Which of the 11 crystals that contain aluminium has a density of 2.4 g/cm³, within 0.2 g/cm³? To answer this, candidates were calculated one after another with PBE in the unnamed plane-wave code. The mean atomic mass of every candidate is known in advance and is given in the following table.

| candidate | mean atomic mass (u) |
|---|---|
| Al2PO (P-6m2) | 25 |
| ZrAl2N3 (P6_3mc) | 31 |
| BeAl (P4/mmm) | 18 |
| Al2GaN3 (I4/mmm) | 28 |
| Al4FeCo3 (P4/mmm) | 43 |
| AlSn (P6/mmm) | 73 |
| AlNi3 (Fm-3m) | 51 |
| Al4Ru3 (R-3m) | 59 |
| ScAl4 (C2/m) | 31 |
| Ta5AlN6 (P4/mmm) | 85 |
| Al4Cl (P-43m) | 29 |

Among crystals that contain aluminium, earlier results show that a higher mean atomic mass generally goes with a higher density. This trend guided the choice of candidates.

AlNi3 was calculated first, with a density of 7.4 g/cm³. The result lies above the target. The next candidate, BeAl, has a lower mean atomic mass (18 u) and gave 2.4 g/cm³. This crystal thus satisfies the target of 2.4 g/cm³ and concludes the search.